The goal is a Young's modulus of 212.84 GPa, within 7.00 GPa, found among 10 crystals of space group I4/mmm that contain gallium. The Young's modulus of each candidate is calculated in turn with PBEsol in the unnamed plane-wave code. For reference, the table below gives the mean nearest-neighbour distance of the candidates, taken from earlier calculations.

| candidate | mean nearest-neighbour distance (Å) |
|---|---|
| Sc2GaC2 | 2.03 |
| Sc2Ga4FeGe2 | 2.54 |
| Ti2GaCu | 2.71 |
| GaNi7P2 | 2.27 |
| V2Ga | 2.55 |
| Ga3InN4 | 2.11 |
| TaGa3 | 2.67 |
| YSc2GaN4 | 2.17 |
| Ba3Ga2O6 | 2.15 |
| Sc2Ga2As3N | 2.34 |

We can use a trend seen before in crystals of space group I4/mmm that contain gallium: a larger mean nearest-neighbour distance mostly comes with a lower Young's modulus. It points to the next candidate. The search opens with Sc2Ga4FeGe2, whose Young's modulus is 122.23 GPa. Since the result is too low, we turn to GaNi7P2, which has a smaller mean nearest-neighbour distance (2.27 Å). It gives 218.74 GPa. This is the crystal we were looking for, so the search stops here.